The task is to find, among 9 films that contain tungsten, one with a density of states near the Fermi level of 0.804 states/eV per atom within 0.010 states/eV per atom. Each candidate is calculated in turn with PBEsol in VASP 6.6.1. The mean nearest-neighbour distance of each candidate is known from earlier calculations:

```
candidate       crystal structure                     film  mean nearest-neighbour distance (Å)
WMo3N2(100)                  Imm2                    6.3 Å                               2.0624
TiWSi4(010)                  Amm2                    5.0 Å                               2.5316
Ta7Ru2W5(100)                   –  11 Å, Ru at the surface                               2.6709
Ti3WC4(11-20)                R-3m                    6.1 Å                               2.0271
Cu5W(10-10)                P6_322                    3.9 Å                               2.4337
NbW2MoSi8(010)               Cmmm                   11.9 Å                               2.5457
RuWP2(010)                 Pmn2_1                    5.8 Å                               2.3905
TaWSi4(100)                  Cmmm                    9.1 Å                               2.5772
WMo(001)                   P2_1/m                   20.5 Å                               2.6489
```

For films that contain tungsten, earlier results suggest that a larger mean nearest-neighbour distance mostly comes with a higher density of states near the Fermi level. The candidates are picked with this in mind. The first candidate is TiWSi4(010), with a density of states near the Fermi level of 0.559 states/eV per atom. Below the target: a larger mean nearest-neighbour distance is needed, and Ta7Ru2W5(100), at 2.6709 Å, gives 0.855 states/eV per atom. The straight line through the last two points meets the target at a mean nearest-neighbour distance near 2.6469 Å. The candidate closest to this is WMo(001) (2.6489 Å): 0.653 states/eV per atom. Based on the results so far and the search rule, the mean nearest-neighbour distance of the wanted crystal should lie between 2.6489 Å and 2.6709 Å. None of the untried candidates has a value there, so the search stops without a result. The closest value, 0.855 states/eV per atom, belongs to Ta7Ru2W5(100).